This section seeks the biaxial strain in the (001) plane that brings the strain normal to the plane of Fe2Co2NiPt (P4mm) to 1.803 %, within 0.400 %. The calculations are done with PBE in VASP 6.6.1. Only the settings -2.4, -1.2, +1.2 and +2.4 % were available for the runs.

A first run is made at +1.2 % and gives -1.759 %. It is known that a crystal that is stretched in a plane usually gets thinner across it. With the present value too low, the next run therefore uses -2.4 %, which yields 3.973 %. Drawing a straight line through the last two results puts the target at about -1.0 %, so the next run is at -1.2 %, the nearest setting available. It gives 1.865 %. With this value inside the tolerance, the search is complete after three runs.